### Pb2TeS (Pmm2): finding the biaxial strain in the (100) plane that gives the wanted strain normal to the plane

For Pb2TeS (Pmm2), which biaxial strain in the (100) plane gives a strain normal to the plane of -1.925 %? A result within 0.200 % counts. We find out with PBEsol in ABINIT. Pick from -3, -1.5, +1.5 and +3 %. Those are the only settings we can run.

Our first setting is -3 %. It gives 2.658 %. With the value too high, we look to what we know: a crystal that is stretched in a plane usually gets thinner across it. This points to +1.5 %, which gives -0.997 %.

A straight line through the last two points meets the target at roughly +2.6 %. So we try +3 % next. The result is -1.909 %. That is within the tolerance, so the search stops here.

For reference, the table collects every run described so far. They appear in the order they were made.

| strain (%) | normal strain (%) |
|---|---|
| -3 | 2.658 |
| 1.5 | -0.997 |
| 3 | -1.909 |